I sought the biaxial strain in the (001) plane at which the strain normal to the plane of Pt2SiGe (Pmma) reaches −1.062 % within 0.100 %, using PET-OMAD-S calculations in UPET. Calculations can be carried out only at the following settings: -2, -1, +1 and +2 %.

The initial calculation at −2 % resulted in 1.687 %.
The value obtained so far was too high. Since a crystal that is stretched in a plane usually gets thinner across it, I chose +1 % as the next setting, which gave −0.700 %.
The result approached the target but did not reach it. Going on to +2 % gave −1.323 %.
For the adjacent settings +1 % and +2 %, the results enclose −1.062 % but remain outside the tolerance. I found the closest agreement for +2 %, with −1.323 %. Linear interpolation between +1 % and +2 % suggests that the target corresponds to about +1.6 %.